Which biaxial strain in the (001) plane brings the strain normal to the plane of HfTi2N3 (C2/m) to 0.9 %? We accept anything within 0.2 %. To find out, we run PBE in CP2K 2026.2. Nothing between the listed points is computed. The available settings are -3, -1.5, +1.5 and +3 %.

We start at -3 %. The result is 2.0 %.

The value came out too high. What we know is that a crystal that is stretched in a plane usually gets thinner across it. So -1.5 % is the sensible next step. It gives 1.0 %. That is close enough to the target. The search took two runs.